## A target minimum direct gap among crystals that contain zinc

Among 9 crystals that contain zinc, we looked for one with a minimum direct gap of 4.3 eV, allowing 0.1 eV, and evaluated the candidates one by one with PBE0+SOC in the unnamed code. Below, each candidate is shown with its known mean atomic mass.

| candidate | structure | mean atomic mass (u) |
|---|---|---|
| TiZn2PbO6 | R3 | 48.2 |
| Zn3Hg2SeS4 | I-4m2 | 80.5 |
| ZrTiZn2O6 | R3 | 36.6 |
| Zn3Cd2SeS4 | I-4m2 | 62.8 |
| TiZn2SnO6 | R3 | 39.3 |
| Zn3Be2SeS4 | I-4m2 | 42.1 |
| Mg2Zn3SeS4 | I-4m2 | 45.2 |
| HfTiZn2O6 | R3 | 45.3 |
| TiZn2GeO6 | R3 | 34.7 |

Earlier results for crystals that contain zinc show that those with a higher mean atomic mass mostly have a smaller minimum direct gap, which guides the choice among these candidates.

We started with Zn3Hg2SeS4, which gives 1.9 eV.

This is too low, so we turned to a crystal with a lower mean atomic mass: TiZn2PbO6, whose mean atomic mass is 48.2 u, gives 4.3 eV.

That is close enough to the target, 4.3 eV, and the search ends with this crystal after two runs.